The goal is a crystal with a transverse speed of sound of 3.429 km/s, within 0.080 km/s. The candidates are 10 crystals that contain titanium. We compute them one after another with PET-MAD-S 1.6 in UPET. For each candidate, the mean nearest-neighbour distance is known from previous calculations. These values are shown below.

| candidate | structure | mean nearest-neighbour distance (Å) |
|---|---|---|
| TiMo3 | Cmmm | 2.72 |
| TiSi4GeN8 | Pm | 1.75 |
| Ti2Ta2NbVSi12 | C2 | 2.53 |
| TiNbN2 | P4/nmm | 2.12 |
| Ti2NbMoN4 | P2/m | 2.12 |
| TiVSi2Ge2 | F222 | 2.54 |
| Ti2VC3 | Immm | 2.13 |
| TiWMo2Ge8 | Pm | 2.60 |
| Ti3Al2W | P4/mmm | 2.74 |
| ZrTi2Ta2N5 | R3m | 2.16 |

Earlier results for crystals that contain titanium show that a larger mean nearest-neighbour distance mostly goes with a lower transverse speed of sound. This trend guides the choice of candidates.

We compute Ti2Ta2NbVSi12 first and obtain 4.658 km/s. Since the value is above the target, we try Ti3Al2W, with a larger mean nearest-neighbour distance of 2.74 Å. This gives 2.961 km/s. The last two results define a straight line. It meets the target at a mean nearest-neighbour distance of roughly 2.68 Å. We take TiMo3 (2.72 Å), the nearest candidate left, and obtain 2.955 km/s. Against the rule of thumb, TiMo3 increases the distance to the target. The mean nearest-neighbour distance is thus not all that counts. Since the value is below the target, we try TiVSi2Ge2, with a smaller mean nearest-neighbour distance of 2.54 Å. This gives 4.310 km/s. A straight line through the last two results puts the target at a mean nearest-neighbour distance of about 2.66 Å. Among the remaining candidates, TiWMo2Ge8 comes nearest, at 2.60 Å. It gives 3.407 km/s. The target, 3.429 km/s, is thus met by this crystal. In total the search took five runs.